Finding the share of Pt replaced by Pd at which Pt (fcc) reaches a given lattice parameter a

For Pt (fcc), a lattice parameter a of 3.8859 Å is wanted, with a tolerance of 0.0020 Å. The share of Pt replaced by Pd is changed from run to run, and the lattice parameter a is calculated each time with PBEsol in Quantum ESPRESSO 7.5. For this question, the settings at which runs can be carried out are 0, 37.5, 50, 75 and 100 %, and no others.

The search is started at 37.5 %, where 3.8959 Å is obtained. Since the value is too high and the right direction is not yet known, a second run is made at 75 %. This gives 3.8850 Å. This is within the tolerance, so the search is complete.